A lattice parameter c of 10.63 Å, within 0.01 Å, was sought for Ni2Cu3Pd4Sn3 (P3m1) by varying the pressure. All runs were performed with PET-MAD-S 1.6 in UPET. Only the values 0, 2, 4 and 6 GPa can be sampled in the calculations.

A first run was made at 0 GPa and gave 10.68 Å. The result up to this point was too high. This, together with the fact that pressure usually shortens the lattice parameters, led to 2 GPa being calculated next, and 10.63 Å was obtained. With this, the target was reached to within the tolerance after two runs in total.